We want to find, among 12 crystals of space group R-3m that contain tellurium, one with a mean nearest-neighbour distance of 2.9465 Å (within 0.0200 Å). Each candidate is calculated in turn using rVV10 in the unnamed plane-wave code.

For each candidate, the known mean atomic mass is given in the following table.

| candidate | mean atomic mass (u) |
|---|---|
| SnBiSbTe4 | 137.12 |
| As2Te3 | 106.53 |
| Sb2Te3 | 125.26 |
| ZrTe2 | 115.47 |
| Bi2Te3 | 160.15 |
| GeBi2Te4 | 143.00 |
| Sc2GeTe2Se2 | 82.24 |
| Sc2TeSe2 | 75.09 |
| As2Te2Se | 96.80 |
| Sn3TeSe8 | 92.96 |
| PbAs2Te2O2 | 92.03 |
| GeSnSb4Te8 | 121.37 |

In crystals of space group R-3m that contain tellurium, the mean atomic mass and mean nearest-neighbour distance have tended to move together in earlier results: a higher mean atomic mass mostly means a larger mean nearest-neighbour distance. That guides the search.

Starting with GeSnSb4Te8, the calculated mean nearest-neighbour distance is 3.0875 Å. Since the result is too high, I moved to a crystal with a lower mean atomic mass, namely As2Te2Se (96.80 u), which gives 2.8666 Å. Drawing a straight line through the last two points, the target corresponds to a mean atomic mass near 105.69 u. The nearest remaining crystal is As2Te3 (106.53 u), which gives 2.9247 Å. From a straight line through the two most recent results, the target should sit at a mean atomic mass of about 110.18 u. The best match left is ZrTe2 at 115.47 u, giving 2.9363 Å. This crystal matches the target within tolerance, which ends the search.